To find the strain along [1-100] under uniaxial stress at which the volume per atom of BN (P6_3/mmc) comes to 8.893 Å³ (within 0.020 Å³), I ran LDA calculations in CP2K 2026.2. Runs were only possible at -1.5, 0, +1.5 and +3 %, so the answer is limited to those points.

First try: −1.5 %, which gives 8.674 Å³.

The value so far is too low. Since stretching a crystal usually gives it more volume, the next setting to try is 0 %, which gave 8.784 Å³.

Drawing a straight line through the last two points puts the target near +1.5 %. At +1.5 %, the closest setting available, the result is 8.896 Å³.

Close enough: the result is within tolerance, and three runs were needed in total.

The full list of runs, kept in the order they were carried out, is below.

| strain (%) | volume per atom (Å³) |
|---|---|
| −1.5 | 8.674 |
| 0 | 8.784 |
| 1.5 | 8.896 |